The search covers 12 crystals of space group Cm, looking for a minimum optical phonon frequency of 38.14 cm⁻¹ within 2.00 cm⁻¹. I calculated the minimum optical phonon frequency for one candidate at a time, with PET-OMAD-S in UPET.

We already have the bulk modulus of each candidate from previous calculations. They are:

\begin{tabular}{lr}
\hline
candidate & bulk modulus (GPa) \\
\hline
Al2AsP & 76 \\
Al2GaAs2P & 71 \\
Ti2Nb2MoN5 & 282 \\
WSiC2 & 226 \\
Y2Sc3AlN6 & 180 \\
Cd2Hg6SeS7 & 57 \\
MgHg3Se2S2 & 52 \\
HfSi2Ge3 & 69 \\
AlIn2BAs4 & 67 \\
GaIn4BSb6 & 48 \\
Zn6TeS5 & 69 \\
Ga2In2SbAs3 & 53 \\
\hline
\end{tabular}

The choice is guided by earlier results for crystals of space group Cm: in those, a higher bulk modulus mostly came with a higher minimum optical phonon frequency. For the first run I took Ga2In2SbAs3, and the result is 34.52 cm⁻¹. The value is too low. Going to a higher bulk modulus leads to AlIn2BAs4 at 67 GPa, which gives 36.96 cm⁻¹. This crystal is the answer, since its result is within the tolerance of the target.